At which biaxial strain in the (001) plane does the band gap of ZrHfSiGeO8 (I-4) reach 4.193 eV, within 0.020 eV? Calculations with PBE in VASP 6.6.1 answer this. Only the settings -1.6, -0.8, 0, +0.8 and +1.6 % are available for the runs, so the answer has to be one of these.

The first run, at 0 %, gives 4.042 eV. The first result falls short of the target. A second point is needed to see the direction, so we calculate at +1.6 % and get 3.885 eV.

The linear estimate from the last two runs is about -1.54 %. The closest setting we can use is -1.6 %, and there the result is 4.189 eV. The search is therefore complete after three runs, with the result within the tolerance.